The question addressed here is at which biaxial strain in the (0001) plane the density of NiO (R-3m) equals 6.61 g/cm³ to within 0.02 g/cm³. Calculations with rigid-ion Morse in LAMMPS 22 Jul 2025 are used to answer it. The available runs are restricted to the settings -1.5, 0, +1.5 and +3 %.

The initial run is made at 0 % and gives 6.75 g/cm³. It is known that stretching a crystal usually lowers its density. With the present value too high, the appropriate next setting is +3 %, and it gives 6.49 g/cm³.

Drawing a straight line through the two most recent results gives about +1.6 % for the target. The run at +1.5 %, the nearest available setting, gives 6.61 g/cm³. The value is within the tolerance of the target, so the search stops here, after three runs in total.

Listed in chronological order, the runs were as follows.

```
strain (%)  density (g/cm³)
0                      6.75
3                      6.49
1.5                    6.61
```